For Ti2Al5Ag (P2), we want the strain along [001] under uniaxial stress at which its uniaxial stress equals 1.31 GPa within 0.30 GPa. Runs with r2SCAN in VASP settle this. Calculations were possible only at -2, -1, +1 and +2 %.

We start at −2 %, which gives −2.73 GPa. The value so far is too low. Since more stretching needs more tensile stress, the next setting should lie on the side that corrects this, so we try −1 %, which gives −1.36 GPa. The straight line through the last two points meets the target at roughly +0.9 %. At +1 %, the closest available setting, the result is 1.25 GPa. The result is within the tolerance, so the search is complete after three runs in total.

To keep track of them, the runs are listed here in the same order in which they were done.

| strain (%) | uniaxial stress (GPa) |
|---|---|
| −2 | −2.73 |
| −1 | −1.36 |
| 1 | 1.25 |